A target band gap among crystals that contain tin

This part of the data set looks for a crystal among 9 crystals that contain tin whose band gap is 4.0 eV, to within 0.1 eV. Candidates are calculated one after the other with r2SCAN in VASP.

Values of the volume per atom for all candidates, taken from earlier calculations, appear in the following table.

\begin{tabular}{lr}
\hline
candidate & volume per atom (Å³) \\
\hline
ZrGe3Sn2O9 (Cmmm) & 13.6 \\
SrGaSnH (P3m1) & 22.1 \\
V2GeSn (P3m1) & 19.1 \\
Zr5AgSn3 (P6\_3/mcm) & 21.8 \\
HfSnSO3 (Cm) & 14.4 \\
ZrSnO4 (I4\_1/a) & 11.5 \\
Sn4Se3S5 (R3m) & 25.0 \\
SnCN2 (R-3m) & 16.2 \\
GeSnPb4 (P4/mmm) & 32.5 \\
\hline
\end{tabular}

Among crystals that contain tin, earlier results indicate that a larger volume per atom mostly goes with a smaller band gap, so the search was steered by the volume per atom of each candidate.

The search begins with ZrGe3Sn2O9, and the calculation gives 2.0 eV. The value falls short, so ZrSnO4 is calculated next, as its volume per atom of 11.5 Å³ is smaller. This gives 3.9 eV. This crystal is the one that was looked for, and the search stopped here.